This record addresses the following question: at which strain along [001] under uniaxial stress does the uniaxial stress of TiNbSi4 (F222) reach −4.3 GPa, within 0.7 GPa? The answer is determined by calculations with PBEsol in CP2K. The search is restricted to the computed settings, namely -1.5, -0.75, +0.75 and +1.5 %.

Starting at −0.75 %, the value obtained is −3.1 GPa. As more stretching needs more tensile stress, and the value obtained so far was too high, the search continued with −1.5 %. The result was −6.4 GPa. The search ends without a match. Settings −1.5 % and −0.75 % are neighbours, and their results bracket −4.3 GPa, yet both fall outside the tolerance. Linear interpolation places the target at roughly −1.02 %. The nearest result is that of −0.75 %, namely −3.1 GPa.